With LDA in CP2K 2026.2, 14 crystals that contain mercury are calculated one at a time until an effective electron mass within 0.01 mₑ of 0.04 mₑ is found. Structural relaxation preceded these calculations and was done with PBEsol.

The candidates and their band gap, as obtained in earlier calculations, are set out below.

```
candidate,band gap (eV)
Na4HgP2 (R-3m),0.79
Mg2Zn3HgTe6 (P3m1),0.55
Zr2CdHgS6 (R32),0.70
ZnHgPb2S4 (Cm),0.56
MgHgGeSnO6 (R3),1.17
Zn4Cd2Hg2P4BrCl3 (Fmm2),1.18
MgZnHgTe3 (Imm2),0.68
Mg3Hg3SeS5 (P31m),0.47
MgZn4Hg3S8 (Pm),0.54
Zn3CdHgSe5 (Imm2),0.31
Zn2CdHgP2BrCl (Cm),1.19
MgHgS2 (P3m1),0.58
Zn4Cd2Hg2P4Br3Cl (Fmm2),1.18
MgZn3HgS5 (R3m),0.78
```

For crystals that contain mercury, previous results show that the effective electron mass is mostly larger where the band gap is larger. The next candidate is chosen with this in mind. The search starts with Zn4Cd2Hg2P4BrCl3, which gives 0.17 mₑ. Too high. Moving to a smaller band gap, the search takes MgZn3HgS5, whose band gap is 0.78 eV, and obtains 0.13 mₑ. This is too high, so a crystal with a smaller band gap is taken next: Mg3Hg3SeS5, with 0.47 eV. It gives 0.07 mₑ. Linear estimate from the last two results: a band gap of about 0.31 eV. The closest candidate left is Zn3CdHgSe5, at 0.31 eV, which gives 0.04 mₑ. This is the crystal that was sought, and the search ends.